This search seeks the biaxial strain in the (0001) plane at which the volume per atom of TaSe2 (CdI2 type) equals 20.4 Å³ within 0.1 Å³, computed with PBE+D3(BJ) in VASP. Calculations are available only at -2.25, -1.5, -0.75 and 0 %.

Starting at -1.5 % gives 20.6 Å³.

The result so far is too high. Given that stretching a crystal usually gives it more volume, -2.25 % is run next and yields 20.4 Å³.

With this result within tolerance, the search for 20.4 Å³ ends.